# Finding the biaxial strain in the (0001) plane that gives GaS (P6_3/mmc) a target minimum direct gap

At which biaxial strain in the (0001) plane does the minimum direct gap of GaS (P6_3/mmc) come to 1.216 eV, within 0.050 eV? Calculations with LDA in CP2K answer the question. Runs exist only at the following settings: 0, +1.5, +3 and +4.5 %.

The search begins at +3 %, which gives 0.840 eV.
Too low, but one run leaves the direction unknown. We therefore run at +1.5 %, which yields 1.192 eV.
With this result inside the tolerance, the search is complete.